For 12 crystals that contain gallium, the minimum direct gap is computed one by one with AM05 using SIESTA, until a value of 2.040 eV within 0.060 eV is found.

Earlier calculations have given the volume per atom for every candidate. These values are collected below.

| candidate | structure | volume per atom (Å³) |
|---|---|---|
| AlGa5As6 | P3m1 | 23.2 |
| AlGa4As2P3 | R3m | 21.7 |
| Ga2InN3 | I-4m2 | 12.9 |
| Ga2BN3 | R3 | 9.4 |
| YGaN2 | R-3m | 11.9 |
| AlGaIn4N6 | P3 | 14.1 |
| AlGaCu2O4 | P-3m1 | 10.5 |
| Ga2S3 | Imm2 | 21.9 |
| Al6GaAs6N | Cm | 20.9 |
| SrGa2Te4 | Cccm | 33.0 |
| GaAlAs2 | P-4m2 | 23.2 |
| GaInP2 | R3m | 23.2 |

For crystals that contain gallium, a smaller minimum direct gap has mostly been found together with a larger volume per atom in earlier results, and candidates are chosen on this basis. The search is begun with Ga2BN3, for which 2.611 eV is obtained. Too high a value calls for a larger volume per atom, and AlGaIn4N6, with 14.1 Å³, is calculated next, yielding 0.478 eV. A straight line through the last two results puts the target at a volume per atom of about 10.7 Å³. Of the candidates left, AlGaCu2O4 comes nearest, at 10.5 Å³. It gives 2.049 eV. This is the crystal that was sought, and the search ends after three runs.